The aim is the biaxial strain in the (0001) plane at which AlGaIn2N4 (P3m1) has an in-plane stress of 3.17 GPa, to within 0.30 GPa. Calculations use PET-MAD-S 1.6 in UPET 0.3.1. Runs are restricted to -1, -0.5, +0.5 and +1 %, and the search is confined to these settings.

At -0.5 %, the first calculation gives -1.66 GPa. It is known that more stretching needs more tensile stress. Because the current value is too low, the next run used +0.5 % and obtained 1.60 GPa. A straight line through the last two runs reaches the target at about +0.98 %. The nearest available setting, +1 %, gives 3.13 GPa. Since the result is within the tolerance, the search ends.